The target is a minimum direct gap of 0.494 eV for AlIn3AsP3 (Cm), with a tolerance of 0.020 eV. The biaxial strain in the (010) plane is varied between runs, each calculated with PBEsol in the unnamed code. At settings other than -1.2, 0, +1.2 and +2.4 %, no runs could be done.

The first run, at +1.2 %, gives 0.701 eV. Being too high, the result calls for a change of setting whose direction is not yet known. The run at -1.2 % gives 0.929 eV. A linear estimate from the last two results places the target near +3.4 %. The run is made at +2.4 %, the closest available setting, and yields 0.504 eV. Since this value satisfies the tolerance, the search terminates after three runs.